# Biaxial strain in the (0001) plane and the density of InHg (R-3m)

The runs below seek the biaxial strain in the (0001) plane at which InHg (R-3m) has a density of 9.715 g/cm³, within 0.003 g/cm³. All of them were carried out with PBE in VASP 6.6.1. Because runs are possible only at -2.25, -1.5, -0.75 and 0 %, any setting outside this list lies beyond what the data set can address.

At 0 %, the starting point, the calculation yields 9.579 g/cm³. The result up to here was too low. Given that stretching a crystal usually lowers its density, the appropriate next setting was -0.75 %, and it gave 9.649 g/cm³. From a straight line through the previous two points, the target should lie at about -1.46 %. The run at -1.5 %, the closest setting available, returns 9.707 g/cm³. The last step went in the right direction but not far enough, so the next run is made further on, at -2.25 %, and gives 9.714 g/cm³. This meets the target of 9.715 g/cm³ within the tolerance, and the search stopped after four runs in total.